Using the unnamed code with LDA, we calculate the surface energy of 12 films with (110) faces, one at a time, looking for a value of 3.1 J/m² within 0.1 J/m². For each candidate the mean nearest-neighbour distance is known from earlier work, and the values are shown below.

```
candidate       crystal structure    film  mean nearest-neighbour distance (Å)
In4Se3(110)                  Pnnm   9.3 Å                               2.6982
BN(110)               zinc blende   7.6 Å                               1.4987
LaNiSi(110)                I4_1md   7.3 Å                               2.4470
Pt2SiGe(110)               Pmc2_1   9.3 Å                               2.4217
InSb(110)             zinc blende   4.6 Å                               2.7522
Ni3Sn2Sb2(110)               C2/m  11.3 Å                               2.4905
NiCu(110)                  P4/mmm  10.3 Å                               2.4095
MnZnS2(110)                P4/mmm   9.8 Å                               2.3973
TiAg(110)                  P4/nmm   8.0 Å                               2.7396
NiPtSi2(110)               Pmc2_1   8.8 Å                               2.2782
WB(110)                  I4_1/amd   5.5 Å                               2.0470
PbS(110)                rock salt  18.8 Å                               2.8190
```

To guide the choice, we rely on earlier results for films with (110) faces: where the mean nearest-neighbour distance is larger, the surface energy is mostly lower.

For NiCu(110), the first candidate, the calculated surface energy is 2.5 J/m². To bring the value up, we pick a crystal with a smaller mean nearest-neighbour distance: NiPtSi2(110), at 2.2782 Å. This gives 1.7 J/m². Against expectation, the result for NiPtSi2(110) is further from the target. This shows that the mean nearest-neighbour distance alone does not determine the outcome. We continue the search. Since the value is too low, we try WB(110), whose mean nearest-neighbour distance is smaller at 2.0470 Å. The result is 3.1 J/m². That is within the tolerance, so the search ends here after three runs.